The question for SiGe3 (R3m) is which biaxial strain in the (0001) plane gives a band gap of 1.43 eV within 0.01 eV. Runs with PBE0@PBE in GPAW 26.7.0 settle it. Structures used here come from earlier relaxations with PBEsol. Runs are possible only at -2.25, -1.5, -0.75 and 0 %, so the answer is limited to these settings.

The first run, at 0 %, gives 1.50 eV. Run one was made at the edge of the available settings. Its value was too high, which leaves settings on one side only. Setting −1.5 % comes next and gives 1.42 eV. With this, the target is met and the search is complete.